Finding the pressure that gives Sr2InCu3O7 (Pmmm) the wanted mean nearest-neighbour distance

For Sr2InCu3O7 (Pmmm), which pressure gives a mean nearest-neighbour distance of 2.031 Å within 0.001 Å? Calculations with PBEsol in SIESTA 5.4.2 answer this. The calculations cover 0, 2, 4 and 8 GPa. No other settings are available.

At 0 GPa, the first calculation gives 2.039 Å. It is known that pressure usually brings the atoms closer together. The value is too high, so 2 GPa is the next setting. It gives 2.031 Å. This is within the tolerance. The search ends after two runs.